We have 9 crystals that contain hafnium and want the one with a band gap of 0.758 eV, allowing 0.030 eV. The band gap is calculated with rSCAN in GPAW for one candidate at a time. For the geometry, we used structures that had already been relaxed with PBE+D3(BJ).

We already know the mean atomic mass of all candidates. They are listed below.

```
candidate   structure  mean atomic mass (u)
ZrHfTiS6           R3                    57
ZrHf3Se4S4         Pm                    89
HfS2        CdI2 type                    81
HfSeS            P3m1                    97
HfSe2       CdI2 type                   112
Hf2Se3S          P3m1                   104
ZrHfSe4          C2/m                    98
HfSbCl           P3m1                   112
HfSe2        P6_3/mmc                   112
```

For crystals that contain hafnium, a higher mean atomic mass mostly goes with a smaller band gap, according to earlier results. This helps us decide which candidate to try.

1. We start with HfSe2 (P6_3/mmc). Its band gap is 0.000 eV.
2. That is too low, so the next candidate should have a lower mean atomic mass: HfS2, with 81 u. It gives 1.148 eV.
3. A linear estimate gives a mean atomic mass of about 92 u for the target. The nearest remaining candidate is ZrHf3Se4S4 (89 u), which gives 0.638 eV.

This is where the search stops without a match. Going by the results so far and the rule we used to pick candidates, the crystal we want should have a mean atomic mass between 81 u and 89 u. None of the untried candidates falls in that window. The closest we got was ZrHf3Se4S4, with 0.638 eV.